At which biaxial strain in the (0001) plane does the mean nearest-neighbour distance of Al2PN (P3m1) reach 2.0322 Å, within 0.0010 Å? Calculations with PBE in GPAW 26.7.0 answer this. Runs are possible only at -4.5, -3, -1.5 and 0 %.

At 0 %, the first run gives 2.0412 Å. The current value is too high. Physics tells us that stretching a crystal usually moves its atoms apart. This points to -3 %, which gives 2.0235 Å. A linear estimate from the last two runs gives about -1.5 %. The closest setting we can use is -1.5 %. The result is 2.0324 Å. This meets the target 2.0322 Å. No further runs are needed.